**Target volume per atom: a search across crystals that contain oxygen**

Among 10 crystals that contain oxygen, I searched for one whose volume per atom equals 11.68 Å³ to within 0.40 Å³, using PBE calculations in VASP 6.6.1, one candidate at a time. Each candidate's mean atomic mass is known in advance, as shown in the table below.

| candidate | structure | mean atomic mass (u) |
|---|---|---|
| Cd3TeO2 | P6/mmm | 82.8 |
| MgO | I4mm | 20.2 |
| Ga2SnO4 | spinel | 46.0 |
| MgZn2O3 | Cmc2_1 | 33.8 |
| NiGe3O4 | I-43m | 42.6 |
| InCd4O | P4/mmm | 96.7 |
| SnO2 | P6/mmm | 50.2 |
| Cu3O2 | Pm-3m | 44.5 |
| MgSn2O3 | R-3m | 51.6 |
| Sn2TeO2 | P-3m1 | 79.4 |

To choose among the candidates, I relied on earlier results for crystals that contain oxygen: in these, the volume per atom is mostly larger where the mean atomic mass is higher. The first candidate is Cd3TeO2, whose volume per atom comes out as 18.44 Å³. To bring the result down, I turned to Cu3O2, which has a lower mean atomic mass of 44.5 u. Its result is 11.58 Å³. This crystal is therefore the one I was looking for.